### Setting the surface energy of KYF4 (R-3m) by varying the thickness of a film with (11-20) faces

At which thickness of a film with (11-20) faces does the surface energy of KYF4 (R-3m) reach 0.381 J/m², within 0.007 J/m²? Calculations with PBE in VASP answer this. Runs can only be done at 4, 6, 8.1 and 10.1 Å. Nothing in between is available.

A first run at 6 Å gives a value of 0.317 J/m².
The first value lies below the target. Which way to move is not yet known, so a second run follows at 4 Å, with 0.243 J/m².
Moving in the opposite direction, to 10.1 Å, gives 0.382 J/m².
This lies within the tolerance, and the search ends.